The aim is to find the biaxial strain in the (001) plane at which SrWO4 (I4_1/a) has a mean nearest-neighbour distance of 1.924 Å, to within 0.001 Å. The runs use r2SCAN in VASP 6.6.1. Only the settings -4.5, -3, -1.5 and 0 % are available, so the search is limited to these values.

The search opens with a run at 0 %, which gives 1.926 Å.

The current value is too high. From physics, stretching a crystal usually moves its atoms apart. That points us to -1.5 %, and the run gives 1.924 Å.

The result matches the target within the tolerance, so we stop here.